The question is at which pressure the lattice parameter a of Zr2SN2 (P6_3/mmc) reaches 3.590 Å, within 0.002 Å. We answer it with PBEsol calculations in Quantum ESPRESSO 7.5. Only 0, 1.5, 3 and 4.5 GPa are possible settings for a run here.

The first run, at 0 GPa, gives 3.593 Å. The current value is too high, and pressure usually shortens the lattice parameters. So the next run uses 3 GPa. The result is 3.575 Å. The runs at 0 GPa and 3 GPa enclose the target. A run at 1.5 GPa, between them, gives 3.584 Å. The two neighbouring settings 0 GPa and 1.5 GPa give results on either side of 3.590 Å, and both are outside the tolerance. 0 GPa is the nearer of the two, with 3.593 Å. If we connect the two results with a straight line, it meets 3.590 Å at about 0.5 GPa.